Problem: which of 9 crystals that contain oxygen has a minimum direct gap of 2.6 eV, within 0.1 eV? We calculate the minimum direct gap one candidate at a time, with PBEsol+D3(BJ) in VASP. The crystal structures were relaxed beforehand with r2SCAN+D3(BJ). We already have the mean atomic mass for each crystal. It is shown in the table.

| candidate | mean atomic mass (u) |
|---|---|
| H3Se2C4NO (P-1) | 21.7 |
| H16C11O2 (P-1) | 6.2 |
| H4C4NO (C2/c) | 8.2 |
| In2O3 (Cmc2_1) | 55.5 |
| Ge2CO2 (I-4m2) | 37.9 |
| H9C12S2NO (P2_1/c) | 9.9 |
| H3C4S2NO (P-1) | 13.2 |
| H10C14SNO (P2_1/c) | 8.9 |
| Cu2Bi2SeSO2 (P4mm) | 86.0 |

Earlier results give us a guide for crystals that contain oxygen. In them, the mean atomic mass and the minimum direct gap mostly move in opposite directions. So a higher mean atomic mass points to a smaller minimum direct gap.

Step 1: calculate In2O3. The result is 0.8 eV. We are below the target. We therefore move to a lower mean atomic mass. The candidate H16C11O2 has 6.2 u and gives 2.8 eV. A linear estimate from the last two results suggests a mean atomic mass of about 11.1 u. Among those left, H9C12S2NO is nearest, at 9.9 u. Its result is 2.6 eV. This lies within the tolerance. The search therefore stops at this crystal.